Which of 12 crystals of space group Pa-3 has a density of 1.3 g/cm³, within 0.3 g/cm³? The density is calculated with rev-vdW-DF2 in Quantum ESPRESSO 7.5, one candidate at a time. The mean atomic mass of each candidate is already known:

```
candidate  mean atomic mass (u)
PdSe2                        88
RuS2                         55
GaSb                         96
ReTe2                       147
PdTe2                       121
WS2                          83
CoTe2                       105
N                            14
P                            31
WSe2                        114
NbTe2                       116
RuSe2                        86
```

Earlier results for crystals of space group Pa-3 show that a higher mean atomic mass mostly goes with a higher density. This guides the choice of candidates.

First candidate: RuS2. Its density comes out as 6.1 g/cm³. The value lies above the target, so N is chosen for its lower mean atomic mass, 14 u. It yields 1.1 g/cm³. This is within the tolerance, and the search stops at this crystal after two runs.